## Finding the biaxial strain in the (0001) plane that gives BN (P6_3/mmc) the wanted band gap

For BN (P6_3/mmc), we search for the biaxial strain in the (0001) plane that gives a band gap of 5.17 eV, within 0.01 eV. Each run uses sX-LDA in VASP 6.6.1. The crystal structures used here are relaxed beforehand with r2SCAN+rVV10. The workflow accepts only -3, -2, -1 and 0 % as settings, so the answer has to come from this list.

Starting at -1 %, we obtain 5.22 eV. Since the value is too high and one point gives no direction, we add a run at -3 %, which yields 5.31 eV. The linear estimate from the last two runs points to about +0.1 %, so we run the nearest setting, 0 %, and get 5.17 eV. That is within the tolerance, so no further runs are needed.

Here are all of these runs in one table, in the order we ran them.

```
strain (%)  band gap (eV)
-1                   5.22
-3                   5.31
0                    5.17
```